It is to be determined at which pressure a minimum direct gap of 3.68 eV ± 0.01 eV is obtained for Al3GaB2N6 (P3m1). PBEsol calculations are run in VASP 6.6.1 for this. No settings other than 0, 2.5, 5 and 10 GPa are accessible for the runs.

The search is started at 5 GPa, where 3.75 eV results.

This is too high, and with one run it is not yet known which way to go. A second run is made at 2.5 GPa, giving 3.68 eV.

The result lies close enough to the target, and no further runs are needed. In total, two runs were made.